# Target surface energy for FeSi (CsCl type): a search over thickness of a film with (110) faces

Using r2SCAN in GPAW, I look for the thickness of a film with (110) faces at which FeSi (CsCl type) reaches a surface energy of 1.81 J/m², within 0.01 J/m². The settings I can compute are limited to 5.8, 9.7, 13.5 and 17.4 Å.

Run one, at 17.4 Å: 1.79 J/m². My first run used the setting at one end of the range, and its result came out too low. That leaves only settings on one side, so I ran 9.7 Å next, which gives 1.86 J/m².

The target lies between the results at 9.7 Å and 17.4 Å, so I run 13.5 Å, between them. It gives 1.82 J/m². This meets the target within the tolerance, which ends the search after three runs.